The aim was to identify, among 10 crystals that contain silicon, a crystal whose elastic constant C12 equals 125.74 GPa to within 4.00 GPa. Calculations at the PET-MAD-S 1.6 level were run with UPET for one candidate at a time.

For each candidate, the formation energy was determined in earlier calculations. These values are listed in the following table.

```
candidate  structure  formation energy (eV/atom)
NbSi4C5          R3m                      −0.185
SiSn3C           R3m                       0.590
TaVSi2          R-3m                      −0.052
SiGe5N8         R-3m                      −0.251
Si4GePbN8        R3m                      −0.379
Si4SnPbC4       P3m1                       0.282
SiPbB12       P4/mmm                       0.297
SiGeSn2        P-4m2                       0.093
Si4PbC5          R3m                       0.201
GeSiC2         I-42d                      −0.001
```

For crystals that contain silicon, it was found earlier that the elastic constant C12 is mostly lower where the formation energy is higher. This trend is used in selecting candidates.

The first candidate was Si4PbC5, for which an elastic constant C12 of 99.78 GPa was obtained. Since the last result was too low, a candidate with a lower formation energy was taken. For TaVSi2 (−0.052 eV/atom), 84.07 GPa was obtained. For TaVSi2, the deviation from the target increased, in contradiction to the rule of thumb. Factors other than the formation energy must contribute, and further candidates were considered. A result below the target was obtained, so Si4GePbN8 was selected, having a lower formation energy of −0.379 eV/atom. The calculation gave 126.19 GPa. The target of 125.74 GPa is thus met within the tolerance, and the search is concluded after three runs.